### The strain along [001] under uniaxial stress at which Na2PtO2 (Immm) reaches the wanted volume per atom

To find the strain along [001] under uniaxial stress at which Na2PtO2 (Immm) has a volume per atom of 14.151 Å³ (within 0.006 Å³), I did a series of PBE runs with the unnamed code. The set-up only allows runs at 0, +0.5, +1 and +1.5 %, so I can't check any intermediate values.

To begin with I did a run at +1 % and got 14.190 Å³. Because stretching a crystal usually gives it more volume, a value that is too high tells you which side of the range to search. I therefore went to 0 % and got 14.108 Å³. A straight line through the last two runs reaches the target at about +0.52 %. The nearest available setting is +0.5 %, which gave 14.149 Å³. That falls within the tolerance, so no further runs were needed.